### Finding the biaxial strain in the (100) plane that gives Zr5CN4 (C2/m) a chosen volume per atom

For Zr5CN4 (C2/m), what biaxial strain in the (100) plane gives a volume per atom of 12.578 Å³ within 0.020 Å³? Calculations with PET-OMat-S, done in UPET 0.3.1, will tell us. The available settings are -0.8, 0, +0.8 and +1.6 %. Any answer therefore has to be one of these values.

To start, we try 0 %, which gives 12.330 Å³. The result so far is too low. Since stretching a crystal usually gives it more volume, the next setting should lie on the side that corrects this, so we ran +1.6 %, which gave 12.590 Å³.

This result meets the target within the tolerance, so we stopped the search at this point. To reach 12.578 Å³ exactly, one would need about +1.526 %, as interpolation between the runs shows.